## Finding the biaxial strain in the (110) plane that gives GeSe2 (I-42d) a chosen volume per atom

Using HSE06 in the unnamed code, we look for the biaxial strain in the (110) plane at which GeSe2 (I-42d) has a volume per atom of 28.47 Å³, give or take 0.03 Å³. The workflow can run calculations only at -1.5, -1, -0.5 and 0 %.

We start at 0 % and obtain 28.67 Å³. The next run uses −0.5 %. It was chosen because the value so far is too high and because stretching a crystal usually gives it more volume. The result is 28.52 Å³. Still short of the target after a step in the right direction, we go on to −1 %. The result is 28.37 Å³. The workflow stops here and reports that no setting reaches the target. The target of 28.47 Å³ lies between the results of the adjacent settings −1 % and −0.5 %, and neither is within the tolerance. Of the two, −0.5 % is closer, giving 28.52 Å³. A linear estimate between them suggests about −0.67 %.